### A search among crystals of space group R3 for a given band gap

The question here is which of 10 crystals of space group R3 has a band gap of 1.443 eV, within 0.100 eV, where the band gap is calculated with r2SCAN+rVV10 in VASP one candidate at a time. The geometries were taken from an earlier relaxation with PBEsol.

Below, each candidate is shown with its mean atomic mass, known beforehand.

| candidate | mean atomic mass (u) |
|---|---|
| Zr3GaMo3Sn | 93.74 |
| Hf2CdCuO6 | 62.89 |
| FeRuBi2O6 | 67.09 |
| AlGaIn2Se6 | 80.02 |
| Co3IrSi3Ge | 65.74 |
| KLiBi2O6 | 56.00 |
| BaFe2SnO6 | 46.37 |
| Hf3Si3N8 | 52.27 |
| Sc2Al3In3O12 | 35.37 |
| LaFe2BiO6 | 55.56 |

Earlier results for crystals of space group R3 show that those with a higher mean atomic mass mostly have a smaller band gap, and this guides which candidate to try next. The search begins with AlGaIn2Se6, at 0.219 eV. Because the result is too low, we choose Co3IrSi3Ge next, whose mean atomic mass of 65.74 u is lower. Its value is 0.000 eV. Contrary to the rule of thumb, Co3IrSi3Ge takes us further from the target, which shows that the mean atomic mass alone does not decide the outcome. We carry on from here. Because the result is too low, we choose BaFe2SnO6 next, whose mean atomic mass of 46.37 u is lower. Its value is 1.384 eV. This crystal therefore fulfils the search, which ends after three runs.